# Search over biaxial strain in the (001) plane for a specified volume per atom of Ti2C (Fd-3m)

We require the biaxial strain in the (001) plane that brings the volume per atom of Ti2C (Fd-3m) to 13.260 Å³ (tolerance 0.020 Å³). Runs were made with UPET at the PET-OMat-S level. For this study, calculations are possible at -1.5, 0, +1.5 and +3 % and at no other setting.

Starting at +3 %, the value obtained is 13.636 Å³. Because stretching a crystal usually gives it more volume, a value that is too high points towards 0 %. That setting is run next and yields 13.427 Å³. A straight line through the last two runs reaches the target at about -2.4 %. The nearest available setting is -1.5 %, which gives 13.271 Å³. That lies within tolerance, and no further runs are needed.